For MnI2 (single layer), the strain along a shortest lattice vector under uniaxial stress giving a band gap of 1.631 eV, with a tolerance of 0.010 eV, was searched for. The calculations were carried out at the PBE level using GPAW with local orbitals. The crystal structures had been relaxed beforehand with PBEsol. No runs can be carried out except at -2, -1, 0, +1 and +2 %.

At 0 %, a value of 1.654 eV was obtained in the first run. With the value above the target and only one run available, a second point was required. At -1 %, 1.597 eV was obtained. The search is ended without a suitable setting. For the neighbouring settings -1 % and 0 %, results on either side of 1.631 eV were obtained, and neither lies within the tolerance. The nearest result, 1.654 eV, was given by 0 %. Linear interpolation between the two places the target at about -0.4 %.